Which of 8 crystals of space group P6_3/mmc has an elastic constant C44 of 45 GPa, within 2 GPa? We calculate the elastic constant C44 with SevenNet-l3i5 in SevenNet, one candidate at a time. The table below lists the mean nearest-neighbour distance of every candidate, taken from earlier calculations.

```
candidate  mean nearest-neighbour distance (Å)
Hf2SN2                                  2.2571
Ti3AlN2                                 2.2117
Mg2GaInO5                               1.9966
LiNi2Si                                 2.3510
Ti3InN2                                 2.2445
Ti3GaN2                                 2.2042
TiCuSb                                  2.6966
Al5Ni2                                  2.4130
```

Earlier results for crystals of space group P6_3/mmc show that those with a larger mean nearest-neighbour distance mostly have a lower elastic constant C44, and this guides the choice of the next candidate. We begin with Ti3AlN2 and obtain 88 GPa. This is too high, so the next candidate has a larger mean nearest-neighbour distance: TiCuSb, with 2.6966 Å. It gives 44 GPa. This value meets the target of 45 GPa, so the search has found its crystal.